Matching a wanted isotopically pure lattice thermal conductivity at 300 K within a set of crystals of three elements

The task is to find a crystal with an isotopically pure lattice thermal conductivity at 300 K of 31 W/(m K), within 2 W/(m K). There are 14 crystals of three elements to choose from. We calculate them one by one with PBEsol in the unnamed plane-wave code. For each candidate, earlier calculations provide the Debye temperature. The following table collects them.

| candidate | elastic Debye temperature (K) |
|---|---|
| NbAlO4 (C2/m) | 621 |
| Hg5Se4S (R3m) | 148 |
| Ga2In5N7 (R3m) | 408 |
| SnPb3Te4 (C2/m) | 195 |
| ZrGeO4 (Pmn2_1) | 642 |
| GaAgTe2 (I-42d) | 187 |
| Sr2Nb2O7 (C2/m) | 310 |
| Zn3CdO4 (P-4m2) | 325 |
| Zn5Te2Se3 (R3m) | 250 |
| Al4GaN5 (I-4) | 823 |
| LaLuO3 (P-6m2) | 314 |
| ZnHgSe2 (Pmn2_1) | 193 |
| Ga2In3N5 (Imm2) | 446 |
| CdPbP2 (I-42d) | 229 |

For crystals of three elements, earlier results link Debye temperature and isotopically pure lattice thermal conductivity at 300 K. Where the Debye temperature is higher, the isotopically pure lattice thermal conductivity at 300 K is mostly higher too. This helps us pick candidates.

1. We start with Ga2In5N7. The result is 48 W/(m K).
2. The result is too high. A crystal with a lower Debye temperature should help. We choose Sr2Nb2O7, at 310 K, and get 3 W/(m K).
3. The straight line through the last two results reaches the target at a Debye temperature of about 371 K, and Zn3CdO4 (325 K) is closest among those left. It gives 16 W/(m K).

After three runs, the search stops. The results and the search rule point to a Debye temperature between 325 K and 408 K. None of the remaining candidates lies there. The nearest value came from Zn3CdO4: 16 W/(m K).